The question addressed here is which strain along [110] under uniaxial stress brings the volume per atom of RhO2 (rutile) to 10.642 Å³, to within 0.010 Å³, and it is answered by a series of PET-OMat-S calculations with UPET. Only the settings 0, +0.75, +1.5 and +2.25 % are admissible in the runs, which means that the search proceeds over these values alone.

A first calculation at 0 % gives a value of 10.622 Å³.

As the current result is too low and stretching a crystal usually gives it more volume, the search continues on the side this indicates, with +0.75 %. That run gives 10.673 Å³. No available setting meets the tolerance. The target of 10.642 Å³ lies between the results for the neighbouring settings 0 % and +0.75 %, but neither comes close enough. The closer of the two is 0 %, with 10.622 Å³, and a straight line between the two results reaches the target at about +0.29 %.